The question here is at which pressure the minimum direct gap of PbS (rock salt) reaches 0.58 eV, within 0.01 eV, and calculations with r2SCAN in VASP are used to answer it. The search is confined to the settings 0, 1, 2 and 3 GPa, since these are the only ones at which a run can be made.

A first calculation at 0 GPa yields 0.70 eV. The search began at an end of the available settings, where the result proved too high. With every remaining option on the opposite side, the natural next step was 2 GPa, and it produced 0.58 eV. This lies within the tolerance, and the search ends here.